The task is to find the strain along [1-100] under uniaxial stress that brings the volume per atom of SiC (R3m) to 10.49 Å³, within 0.01 Å³, with PBE calculations in Quantum ESPRESSO. No settings other than -1.5, -0.75, 0, +0.75 and +1.5 % were accessible to the calculations.

The search starts at -1.5 %, which gives 10.37 Å³.

The value so far is too low. Since stretching a crystal usually gives it more volume, the next setting is -0.75 %, which gives 10.43 Å³.

A straight line through the last two runs reaches the target at about 0.00 %. The nearest available setting, 0 %, gives 10.49 Å³.

The search thus ends after three runs, the target of 10.49 Å³ being met within the tolerance.